The question addressed here is which share of Ca replaced by Li brings the volume per atom of Ca (fcc) to 36.8 Å³, to within 1.0 Å³, and it is answered by a series of PBEsol calculations with Quantum ESPRESSO. The setup permits computations at 0, 25, 50, 75 and 100 %, and no further settings are included in the series.

A first calculation at 50 % gives a value of 30.6 Å³.

This value is too low, and since a single run does not show which way to go, a second run is made at 0 %. It gives 40.6 Å³.

The linear estimate from the last two runs places the target at roughly 19 %, so the next run is made at 25 %, the nearest setting available. It gives 36.1 Å³.

Since this falls inside the tolerance, the search ends, after three runs in total.